We want to find the share of Sb replaced by Bi at which the lattice parameter c of Mg3Sb2 (P-3m1) comes to 7.297 Å, to within 0.008 Å, using PBEsol calculations in VASP. The available settings are 0, 25, 50, 75 and 100 %, and any answer must come from this list.

A first run at 50 % yields 7.263 Å. The result falls short of the target, but one run alone cannot show which way to move. We therefore ran 25 %, which gives 7.225 Å. The last two runs define a straight line that crosses the target at about 72 %. At 75 %, the closest setting we can use, the result is 7.300 Å. This lies close enough to the target value of 7.297 Å, so no further runs are needed.

All runs mentioned above appear in the table below, in the same order in which they were made.

| share replaced (%) | c (Å) |
|---|---|
| 50 | 7.263 |
| 25 | 7.225 |
| 75 | 7.300 |